### Searching among crystals that contain aluminium for a chosen product of resistivity and mean free path

We search 11 crystals that contain aluminium for one with a product of resistivity and mean free path of 10.5 ×10⁻¹⁶ Ω m², give or take 0.3 ×10⁻¹⁶ Ω m², running PBEsol in GPAW for one candidate at a time.

The table lists the Fermi velocity of every candidate, taken from earlier calculations.

```
candidate  structure  mean Fermi velocity (×10⁵ m/s)
LaZnAl         P-6m2                           3.133
Ti2AlRu       P4/mmm                           2.233
Li2AlAg        F-43m                           9.987
Li2AlRh        F-43m                           7.747
V2Al          I4/mmm                           2.768
AlCuPt          P3m1                           6.963
Ca2LiAl      Heusler                           3.509
NbAlCo2       P4/mmm                           3.807
Al3Ag         I4/mmm                          13.306
AlCu2Pt        P-3m1                           6.080
Al3Ag         P4/mmm                          11.101
```

Earlier results for crystals that contain aluminium show that those with a higher Fermi velocity mostly have a smaller product of resistivity and mean free path. This guides the choice of candidates.

Starting candidate AlCuPt. Result: 8.2 ×10⁻¹⁶ Ω m².

We need a higher value and turn to NbAlCo2, with a lower Fermi velocity of 3.807 ×10⁵ m/s. It returns 8.1 ×10⁻¹⁶ Ω m².

Against expectation, NbAlCo2 takes us further from the target. Clearly the Fermi velocity is not the only factor. We carry on. We need a higher value and turn to Ti2AlRu, with a lower Fermi velocity of 2.233 ×10⁵ m/s. It returns 11.0 ×10⁻¹⁶ Ω m².

From the last two results, a straight line places the target at a Fermi velocity of about 2.504 ×10⁵ m/s. V2Al, with 2.768 ×10⁵ m/s, lies closest and yields 10.6 ×10⁻¹⁶ Ω m².

This crystal fits 10.5 ×10⁻¹⁶ Ω m², so the search closes after four runs.